The aim here is to find the pressure at which the Fermi velocity of AlIr (CsCl type) reaches 5.252 ×10⁵ m/s, within 0.020 ×10⁵ m/s. This is done with calculations using r2SCAN in GPAW. It should be kept in mind that runs are possible only at 0, 2.5, 5 and 7.5 GPa.

A first run is made at 0 GPa, and it gives 5.012 ×10⁵ m/s. Since the first result was too low and it came from the setting at the very end of the range, the search had to move in the only direction left. This led to 2.5 GPa, which gave 5.108 ×10⁵ m/s. Since the last step was in the right direction but too small, the next run is made at 5 GPa. The value there is 5.200 ×10⁵ m/s. A straight line through the last two runs reaches the target at about 6.4 GPa. The nearest setting available is 7.5 GPa, which gives 5.289 ×10⁵ m/s. No setting gives a result within the tolerance. The settings 5 GPa and 7.5 GPa are next to each other, and the target of 5.252 ×10⁵ m/s falls between their results. Of the two, 7.5 GPa comes closest with 5.289 ×10⁵ m/s, and a linear interpolation places the target at roughly 6.5 GPa.